The question is which of 8 crystals of three elements has an effective hole mass of 0.9 mₑ, within 0.1 mₑ. The effective hole mass is calculated with AM05 in ABINIT 10.8.3, one candidate at a time. Before these calculations, the structures had been relaxed with a different method, PBEsol. Earlier calculations give the following band gaps for the candidates:

| candidate | band gap (eV) |
|---|---|
| B4AsP3 (I-42m) | 1.099 |
| SrTiN2 (P4/nmm) | 0.701 |
| MgZnO2 (Pm) | 1.788 |
| CaMgH4 (I4_1md) | 3.003 |
| LiNbO2 (P6_3/mmc) | 1.661 |
| LiBeSb (P4/nmm) | 0.611 |
| InBN2 (P-4m2) | 0.859 |
| SiGe3C4 (P-43m) | 1.686 |

Looking at earlier results for crystals of three elements, the ones with a larger band gap mostly show a larger effective hole mass, so the band gap serves as a guide in the choice. First up is LiNbO2, with an effective hole mass of 0.6 mₑ. The result is below the target, so I moved to a crystal with a larger band gap, namely MgZnO2 (1.788 eV). That gives 0.9 mₑ. So this crystal is the one, found after two runs.